## Adjustment of biaxial strain in the (010) plane to set the band gap of AlB2N3 (Cmc2_1)

Calculations with r2SCAN in VASP 6.6.1 were used to find the biaxial strain in the (010) plane giving AlB2N3 (Cmc2_1) a band gap of 5.145 eV, within 0.030 eV. Runs were possible only at the following settings: -1.6, -0.8, 0, +0.8 and +1.6 %.

A first run at 0 % gave 4.981 eV.

The value was too low. With only one run, the direction was unknown, so a second run followed at -1.6 %, giving 4.603 eV.

The last two runs, joined by a straight line, met the target near +0.69 %. The next run used +0.8 %, as near as was available, and gave 5.141 eV.

This was within the tolerance, and the search ended after three runs.